Target mean nearest-neighbour distance for MgO (R-3m): search over biaxial strain in the (0001) plane

At which biaxial strain in the (0001) plane does the mean nearest-neighbour distance of MgO (R-3m) come to 2.1230 Å, within 0.0009 Å? Calculations with PBEsol in VASP are used to answer this. Calculations are available only at the following settings: 0, +0.5, +1 and +1.5 %.

A first calculation at 0 % gives 2.1051 Å. It is known that stretching a crystal usually moves its atoms apart. As the value was too low, the search moved to +0.5 %, and the result was 2.1109 Å. The linear estimate from the last two runs is about +1.54 %. The run is made at +1.5 %, the nearest available setting, and gives 2.1226 Å. The result agrees with the target of 2.1230 Å within the tolerance, so no further runs were made.